Screening crystals that contain boron by band gap

Search over 10 crystals that contain boron for a band gap of 3.677 eV, within 0.100 eV. One HSE06 calculation per candidate, run in VASP. Structures were relaxed beforehand with rev-vdW-DF2. Candidates with their known mean atomic mass:

```
candidate	mean atomic mass (u)
InBSb2 (Pmma)	92
AlBPN (P3m1)	21
AlInBN3 (P3m1)	32
AlB5P2N4 (P3m1)	17
BSbN2 (P-6m2)	40
BAs (Fmm2)	43
AlB2N3 (P6_3/mmc)	15
Al3B3PN5 (P3m1)	18
AlBN2 (Pmma)	16
AlBCO (P3m1)	16
```

For crystals that contain boron, earlier results link mean atomic mass and band gap: where the mean atomic mass is higher, the band gap is mostly smaller. This sets the order of the search.

First candidate: AlB5P2N4, band gap 1.519 eV. The result is too low. Moving to a lower mean atomic mass, AlB2N3 at 15 u gives 3.651 eV. That is within the tolerance around the target of 3.677 eV, so this crystal is the answer. The search took two runs.